**Search over pressure for the density of Na (bcc)**

At which pressure does the density of Na (bcc) reach 2.73 g/cm³, within 0.10 g/cm³? Calculations with PBE in the unnamed plane-wave code answer this. The data set covers -1, 0, 3, 15, 30, 50, 75 and 100 GPa and no other settings.

At -1 GPa, the first run gives 0.86 g/cm³. The value so far is too low. Since pressure raises the density, the next run uses 0 GPa. It gives 1.03 g/cm³. Drawing a straight line through the last two results puts the target near 10.0 GPa. The closest setting we can use is 15 GPa. The result is 1.91 g/cm³. By a straight line through the last two points, the target lies at about 29.0 GPa. Nearest setting: 30 GPa. Result: 2.35 g/cm³. A straight line through the last two runs reaches the target at about 43.0 GPa. The nearest available setting is 50 GPa. It gives 2.78 g/cm³. That is within the tolerance. In total the search took five runs.